## ZnAu (CsCl type): pressure required for a target Fermi velocity

At what pressure does the Fermi velocity of ZnAu (CsCl type) come to 15.338 ×10⁵ m/s, within 0.010 ×10⁵ m/s? This is settled by calculations with PBE in Elk. Before these calculations, the structures were relaxed with PBEsol. Runs could be performed at 0, 5, 10 and 15 GPa and at no other settings.

Starting at 0 GPa, the result is 15.261 ×10⁵ m/s. The value from the first run, made at an extreme setting, lies below the target. With the search thus confined to one side, 10 GPa follows and gives 15.397 ×10⁵ m/s. A linear estimate from the last two runs puts the target near 5.7 GPa. The closest setting available is 5 GPa, which gives 15.339 ×10⁵ m/s. This lies within the tolerance, and the search ends after three runs.